I want the biaxial strain in the (001) plane that brings the volume per atom of SnSiO4 (Cmmm) to 9.81 Å³, within 0.02 Å³, and I find it through PBEsol calculations in VASP 6.6.1. In this workflow I am limited to the settings -3, -2, -1 and 0 %.

The first run, at -3 %, gives 9.57 Å³. The value so far is too low. Since stretching a crystal usually gives it more volume, I moved to -2 %, which gave 9.70 Å³. Drawing a straight line through the last two points, I expect the target at about -1.2 %. The run at -1 %, the nearest setting, gives 9.82 Å³. That is within the tolerance, so the search stops here.